### Search among films with (100) faces that contain ruthenium for a given surface energy

I want to find which of the 10 films with (100) faces that contain ruthenium reaches a surface energy of 2.353 J/m², within 0.060 J/m². To answer this I calculate one candidate at a time with MACE-MPA-0 in MACE 0.3.16.

For each candidate, the mean nearest-neighbour distance is known from earlier calculations:

```
candidate         crystal structure    film  mean nearest-neighbour distance (Å)
Ru2SbP(100)                  Pmn2_1   6.3 Å                                 2.38
MnRuP2(100)                  Pmn2_1   7.4 Å                                 2.26
Al6Co2RhRu3(100)               P2/m  18.6 Å                                 2.53
RuWN(100)                    P4/nmm   4.2 Å                                 2.02
Ir6Ru(100)                     C2/m   8.5 Å                                 2.62
Ru2Si(100)                     Pnma  10.5 Å                                 2.46
V3Co2RuSi3(100)                Imm2   5.8 Å                                 2.29
Rh2Ru5(100)                    C2/m   8.8 Å                                 2.60
CaRuO3(100)                    Pnma   5.5 Å                                 2.01
Ta4NiRu(100)                   I422   6.3 Å                                 2.55
```

For films with (100) faces that contain ruthenium, earlier results link a larger mean nearest-neighbour distance to a higher surface energy in most cases. That guided which candidate I took.

The first calculation, for Ir6Ru(100), gives a surface energy of 3.071 J/m². Above the target, so next comes Ru2SbP(100), whose mean nearest-neighbour distance is smaller at 2.38 Å. It gives 1.205 J/m². A straight line through the last two points gives a target mean nearest-neighbour distance of roughly 2.53 Å. Among those left, Al6Co2RhRu3(100) is closest at 2.53 Å, and its result is 2.355 J/m². This crystal meets the criterion, so I stopped after three runs.